# Matching a desired Debye temperature among crystals of space group Imm2

The task is to pick out, among 10 crystals of space group Imm2, one with a Debye temperature of 413.73 K, within 20.00 K. Each candidate is calculated in turn with PBEsol in the unnamed code. The following table gives the known mean atomic mass for every candidate.

| candidate | mean atomic mass (u) |
|---|---|
| Ga5AsP4 | 54.7 |
| Ga2InSb3 | 103.3 |
| ScGa2InO6 | 39.5 |
| NbMoN2 | 54.2 |
| AlIn2Sb3 | 103.7 |
| VMoN2 | 43.7 |
| In3SbAsP | 95.4 |
| TiVGe2 | 61.0 |
| GaIn4As2P3 | 77.2 |
| TaMoN2 | 76.2 |

For crystals of space group Imm2, previous calculations show that those with a higher mean atomic mass usually have a lower Debye temperature, and the search makes use of this trend.

1. For TiVGe2, the first crystal tried, the result is 318.10 K.
2. The result falls short, which calls for a crystal with a lower mean atomic mass. The choice falls on NbMoN2, at 54.2 u, and the calculation gives 756.31 K.
3. A straight line through the last two results puts the target at a mean atomic mass of about 59.5 u. Of the crystals left, Ga5AsP4 comes closest with 54.7 u, and it gives 409.50 K.

This is within the tolerance of the target value, so this crystal is the answer.